The share of Sb replaced by As is varied until the formation energy of Sb2Se3 (Pnma) lies within 0.007 eV/atom of -0.136 eV/atom. The formation energy is obtained with PET-OMat-S+D3(BJ) in UPET 0.3.1. Only the settings 0, 37.5, 62.5, 75 and 100 % are available for calculation.

A first calculation at 100 % gives -0.097 eV/atom. At the starting setting, which lies at one end of the range, the value came out too high. All remaining candidates lie on one side of this setting. Of these, 75 % was run next. Its result is -0.133 eV/atom. This result matches the target of -0.136 eV/atom within the tolerance. The search ends here, after two runs.